Runs with PET-OMAD-S in UPET 0.3.1 determine at which strain along [100] under uniaxial stress the volume per atom of Al2Cu2TeSe3 (C2) equals 22.72 Å³, within 0.01 Å³. Only the settings -0.8, 0, +0.8 and +1.6 % are available for runs.

A first run at 0 % returns 22.61 Å³.

The value so far is too low. Since stretching a crystal usually gives it more volume, the search moves to +1.6 %, which gives 22.72 Å³. This value falls within the tolerance, and the search concludes.